The volume per atom of Ca3H2I4 (I4/mmm) depends on the pressure. We seek the setting that gives 30.5 Å³, within 0.4 Å³, using calculations with r2SCAN in VASP. Only the settings 0, 1.5, 3 and 6 GPa may be used for runs. Intermediate values are not accessible.

Starting at 0 GPa, we obtain 39.1 Å³. We know from physics that pressure lowers the volume per atom. With the present value too high, the appropriate next setting is 3 GPa, and the calculation there gives 33.7 Å³. Drawing a straight line through the two most recent points, we expect the target at roughly 4.8 GPa. The closest setting we can use is 6 GPa. It gives 30.7 Å³. The result therefore meets the target within the tolerance. In total, three runs were needed.